My question here is simple: what biaxial strain in the (0001) plane brings the strain normal to the plane of Ta2Nb2VN5 (P-6m2) to 0.51 %, give or take 0.10 %? To find out, I ran PBEsol calculations in VASP. Only the following settings could be computed: -3, -1.5, +1.5 and +3 %.

The first calculation, at −3 %, comes out at 1.19 %. So far the value was too high. It is well established that a crystal that is stretched in a plane usually gets thinner across it, so the next setting to try was +1.5 %, and it gave −0.52 %. By a straight line through the last two points, the target should lie around −1.2 %. At −1.5 %, the nearest setting, the result is 0.57 %. Since this is within the tolerance, there was no need for another run.